## Share of Zn replaced by Mg needed for a target density in Zn6Al3GaO12 (Cm)

Goal: find the share of Zn replaced by Mg at which Zn6Al3GaO12 (Cm) has a density of 4.0 g/cm³, within 0.1 g/cm³. We use MACE-MPA-0 calculations in MACE 0.3.16. The data set covers 0, 16.7, 50, 83.3 and 100 % and no other settings.

Run 1 is at 0 %. The result is 5.0 g/cm³. The first result, from an end setting, was too high. Settings on one side are all that is left. We try 16.7 % next. The result is 4.7 g/cm³. The last two runs give a linear estimate of about 56 %. The next run is at 50 %, the nearest available setting. It gives 4.2 g/cm³. This is closer, but not close enough. We go further, to 83.3 %. The result is 3.6 g/cm³. The search ends without a match. The target, 4.0 g/cm³, falls between the results for 50 % and 83.3 %. These are neighbouring settings, but neither is close enough. 50 % comes closest, at 4.2 g/cm³. Linear interpolation puts the target near 61 %.